For NbAl5Ni2 (I4/mmm), the thickness of a film with (100) faces is sought that gives a surface energy of 1.889 J/m² to within 0.005 J/m². Each setting is evaluated with PBEsol in the unnamed plane-wave code. Calculations are available only at 3.9, 5.9, 7.9 and 9.8 Å, so the question can be answered only for these settings.

At 9.8 Å, the initial calculation yields 1.873 J/m². Because the opening run at the extreme end of the range already produced a value below the target, the search could move in one direction only. At 7.9 Å the result was 1.887 J/m². The result is close enough to the target value of 1.889 J/m², so the search ends after two runs.